# Matching the elastic constant C12 to a target across crystals that contain gold

The goal is an elastic constant C12 of 169.44 GPa, to within 5.00 GPa, among 11 crystals that contain gold. Candidates are calculated one after another with WC in SIESTA 5.4.2.

For every candidate, the formation energy is already available from previous calculations and is listed below.

```
candidate     structure  formation energy (eV/atom)
AuSn          NiAs type                     -0.1257
BaAu2O2        I4_1/amd                     -1.1937
Fe3Au        Cu3Au type                      0.1660
CuAu3        Cu3Au type                     -0.0107
FeAu3        Cu3Au type                      0.2233
BaAu2Se2         I4/mmm                     -0.7388
Ag3Au        Cu3Au type                     -0.0448
Al2Au      antifluorite                     -0.4651
NaAuCl2          P4/mmm                     -1.0097
Zn3Au             P-6m2                     -0.0777
InAu          NiAs type                     -0.1407
```

The formation energy serves as a guide here, since earlier results for crystals that contain gold show that a higher formation energy mostly comes with a higher elastic constant C12.

BaAu2O2 comes first and gives 33.36 GPa.

Since that is too low, Fe3Au, with a higher formation energy of 0.1660 eV/atom, is next. Result: 175.50 GPa.

Too high, so next comes a crystal with a lower formation energy: CuAu3, at -0.0107 eV/atom. It gives 173.95 GPa.

That is the crystal sought. Search complete after three runs.